The aim here is to find the thickness of a hydrogen-capped film with (10-11) faces at which the minimum direct gap of C (R-3) reaches 4.77 eV, within 0.01 eV. Calculations with r2SCAN+D3(BJ)-ATM in the unnamed plane-wave code provide the answer. These calculations started from structures already relaxed with PBEsol. Because runs can only be performed at 4, 7.1, 10.3 and 13.4 Å, the question comes down to choosing among these settings.

To begin with, a run at 10.3 Å gives 4.64 eV. Since the value is too low and the direction is not yet known, a second run is made at 7.1 Å. It yields 4.68 eV. Heading the right way but not yet far enough, the search pushes on to 4 Å, where the result is 4.78 eV. This is within the tolerance of the target value, so no further runs are needed.